We looked for a crystal with an electron affinity of 4.332 eV, give or take 0.050 eV, among 13 films that contain tellurium. Candidates were calculated one by one with PBE in Quantum ESPRESSO 7.5.

From earlier calculations, the candidates have the following values of band gap:

| candidate | crystal structure | film | band gap (eV) |
|---|---|---|---|
| InTe(100) | I4/mcm | 4.3 Å | 0.6 |
| CdSnTe3(11-20) | R3m | 6.5 Å | 0.3 |
| AgInTe2(100) | P-42_1m | 7.3 Å | 0.7 |
| Hg5Te2Se2S(11-20) | R3m | 6.8 Å | 0.7 |
| ZnCd2Te2S(010) | Cm | 4.4 Å | 2.1 |
| HgCdTe2(11-20) | P3m1 | 7.0 Å | 1.3 |
| Cd2TeSe(11-20) | P3m1 | 4.5 Å | 2.1 |
| ZnHg4Te5(100) | I-4m2 | 4.6 Å | 1.3 |
| Zn3TeSeS(11-20) | P3m1 | 4.1 Å | 2.5 |
| ZnTe(11-20) | wurtzite | 4.3 Å | 2.7 |
| ZnCd2Te3(11-20) | P3m1 | 9.2 Å | 1.5 |
| TeO2(001) | P2_12_12_1 | 8.8 Å | 2.8 |
| Na2Bi2TeS3(010) | Cm | 6.3 Å | 0.5 |

In earlier results for films that contain tellurium, the ones with a larger band gap have mostly had a smaller electron affinity. We use this to pick the next candidate. The first candidate is TeO2(001), with an electron affinity of 4.074 eV. Since that is too low, we pick Zn3TeSeS(11-20), whose band gap is smaller at 2.5 eV. Its result is 3.253 eV. That went the wrong way: Zn3TeSeS(11-20) is further from the target, which shows that the band gap doesn't decide everything. We carry on. Since that is too low, we pick AgInTe2(100), whose band gap is smaller at 0.7 eV. Its result is 4.307 eV. So this is the crystal we were looking for.